The question is which of 12 copper-doped crystals has a change in volume per atom of −2.41 %, to within 0.20 %. The change in volume per atom is calculated for one candidate at a time with CP2K at the LDA level.

For each candidate the distance to the site's neighbours has been computed before, and the results are set out here.

```
candidate   crystal structure                      defect  mean distance to neighbours (Å)
MoSe2                P6_3/mmc  Cu-doped, cell of 24 atoms                            2.503
Ge6Te5S                    P1  Cu-doped, cell of 24 atoms                            2.860
ZnS               zinc blende  Cu-doped, cell of 32 atoms                            2.245
Sn2TeS                   R-3m  Cu-doped, cell of 28 atoms                            2.741
MgSc2Se4             I4_1/amd  Cu-doped, cell of 28 atoms                            2.398
NiSi2                fluorite  Cu-doped, cell of 24 atoms                            2.368
AlAs              zinc blende  Cu-doped, cell of 32 atoms                            2.357
CoNi3Si8                 Pmmm  Cu-doped, cell of 24 atoms                            2.360
Co2NiS4                spinel  Cu-doped, cell of 28 atoms                            2.186
MoSnS4                  P-6m2  Cu-doped, cell of 24 atoms                            2.394
Sb                       R-3m  Cu-doped, cell of 32 atoms                            2.847
GeSb2Te2S2                R3m  Cu-doped, cell of 28 atoms                            2.681
```

In earlier results for copper-doped crystals, the distances to the site's neighbours and changes in volume per atom have mostly moved in opposite directions, a larger distance to the site's neighbours usually meaning a smaller change in volume per atom. The selection follows this pattern.

1. First in line is Cu-doped ZnS, with a calculated change in volume per atom of −0.83 %.
2. As the result exceeds the target, the next candidate should have a larger distance to the site's neighbours. Cu-doped MgSc2Se4, with 2.398 Å, yields −2.42 %.

This is the crystal that was looked for, and no further candidates need be examined.